The target is a substitution energy of 1.513 eV, within 0.100 eV. The candidates are 13 sulfur-doped crystals. One candidate at a time is calculated with MACE-MPA-0 in MACE 0.3.16.

Earlier calculations give the distance to the site's neighbours of each candidate. The table lists these values.

```
candidate   crystal structure                     defect  mean distance to neighbours (Å)
Nb2AlN3                  C2/m  S-doped, cell of 36 atoms                             2.40
Ti3CN2                  P-3m1  S-doped, cell of 24 atoms                             2.32
NaLiAsPN4                 I-4  S-doped, cell of 32 atoms                             2.21
ZrNbN2                  P-6m2  S-doped, cell of 36 atoms                             2.42
Y4HfN5                   I4/m  S-doped, cell of 30 atoms                             2.59
Zr2CN                  P4/mmm  S-doped, cell of 32 atoms                             2.48
AlRuO4                 P2_1/c  S-doped, cell of 36 atoms                             2.25
Ti2AlC               P6_3/mmc  S-doped, cell of 32 atoms                             2.27
Mg2ZnCdSe4              I-42m  S-doped, cell of 32 atoms                             2.50
Y2Sc2AlN5                 R3m  S-doped, cell of 30 atoms                             2.57
GaIn2Te3                P-3m1  S-doped, cell of 24 atoms                             2.97
Al2SbAs                 P-4m2  S-doped, cell of 32 atoms                             2.52
Si3Bi2O9               P6_3/m  S-doped, cell of 28 atoms                             2.13
```

Among sulfur-doped crystals, a larger distance to the site's neighbours mostly goes with a lower substitution energy. This rule comes from earlier results. It is used to pick the next candidate.

First, S-doped Ti2AlC is calculated. It gives 0.665 eV. A result that is too low calls for a smaller distance to the site's neighbours. The candidate S-doped Si3Bi2O9 has 2.13 Å. It yields 3.890 eV. This is above the target. The next candidate should have a larger distance to the site's neighbours. The choice is S-doped AlRuO4 (2.25 Å), which gives 3.074 eV. The search ends without a match. The results so far and the rule that guided the search place the wanted distance to the site's neighbours between 2.25 Å and 2.27 Å. No untried candidate has a distance to the site's neighbours in that range. The closest result was that of S-doped Ti2AlC, at 0.665 eV.